Calculations with mBJ in VASP are used to locate the biaxial strain in the (001) plane at which MgSiN2 (Pna2_1) has a minimum direct gap of 5.53 eV, within 0.02 eV. The crystal structures used in these calculations had previously been relaxed with PBE. Calculations are available only at -0.8, 0, +0.8 and +1.6 %.

The first run, at 0 %, gives 5.70 eV. The value exceeds the target, but one run alone does not reveal the direction to go. A second run at +1.6 % gives 5.49 eV.

Since the results at 0 % and +1.6 % bracket the target, +0.8 % is chosen next. The value there is 5.60 eV. The neighbouring settings +0.8 % and +1.6 % give results on either side of 5.53 eV, both outside the tolerance. No setting in the search satisfies it. The best available is +1.6 %, with 5.49 eV, while a linear estimate puts the target at about +1.31 %.